The question addressed here is the strain along [1-100] under uniaxial stress needed for the volume per atom of Zr2Ti3N5 (R-3m) to reach 10.58 Å³ within 0.01 Å³. It is answered by PBE calculations run in VASP 6.6.1. Calculations are available only at -2, -1, 0, +1 and +2 %.

At 0 %, the starting point, the value is 10.63 Å³.

So far the value is too high. It is known that stretching a crystal usually gives it more volume. The next run accordingly used -1 % and obtained 10.57 Å³.

The result is close enough to 10.58 Å³ to lie within the tolerance, so the search stops here.

The runs, interpolated, suggest that exactly 10.58 Å³ corresponds to about -0.83 %.